Question: at which biaxial strain in the (100) plane does the mean nearest-neighbour distance of Ca2Pd2Ge (Fdd2) come to 2.6901 Å, within 0.0007 Å? I answer it with PBEsol calculations in GPAW 26.7.0. I can only run the calculation at -0.5, 0, +0.5 and +1 %.

The first run, at 0 %, gives 2.6965 Å. The value so far is too high. Since stretching a crystal usually moves its atoms apart, I moved to −0.5 %, which gave 2.6899 Å. This result is within the tolerance, so no further runs are needed.